We look for a crystal with a band gap of 6.3 eV, give or take 0.2 eV, among 14 crystals of space group R3m. The calculations use G0W0@PBEsol in VASP and are done for one candidate at a time. The atomic positions and cell shapes come from an earlier relaxation with PBE. To guide the search, we use the mean atomic mass of each candidate, which is already available:

\begin{tabular}{lr}
\hline
candidate & mean atomic mass (u) \\
\hline
GaInP2 & 61.6 \\
SrTiSnPbO6 & 55.7 \\
InAlN2 & 42.5 \\
GaAlP2 & 39.7 \\
ScTaPd2Si2 & 82.5 \\
ZrSiC2 & 35.8 \\
GaAlAs2 & 61.6 \\
Al2O3 & 20.4 \\
GaAlN2 & 31.2 \\
GaAlSb2 & 85.1 \\
KBrO3 & 33.4 \\
ZnSiN2 & 30.4 \\
KLaTeS & 84.4 \\
YAlN2 & 36.0 \\
\hline
\end{tabular}

For crystals of space group R3m, earlier results suggest that the band gap tends to be smaller when the mean atomic mass is higher. We let this guide the search.

Our first choice is SrTiSnPbO6, which gives 4.0 eV.

The value falls short, which points to a crystal with a lower mean atomic mass. For ZnSiN2 (mean atomic mass 30.4 u) the calculation yields 1.8 eV.

Contrary to the rule of thumb, ZnSiN2 takes us further from the target. Other factors besides the mean atomic mass must play a role, and we carry on. We are below the target, so we move to Al2O3, with a lower mean atomic mass of 20.4 u. Its result is 6.4 eV.

Since this crystal meets the target, the search is finished after three runs.